This search looks for the strain along [001] under uniaxial stress that gives GeSnO4 (I-4m2) a minimum direct gap of 2.44 eV ± 0.01 eV. The runs are made with r2SCAN in VASP. Runs are possible only at -1.2, 0, +1.2 and +2.4 %.

At 0 %, the first calculation gives 2.63 eV.

The value is above the target. With one point the direction is unknown. A second run at +2.4 % gives 2.44 eV. This is within the tolerance of the target. The search ends with two runs in total.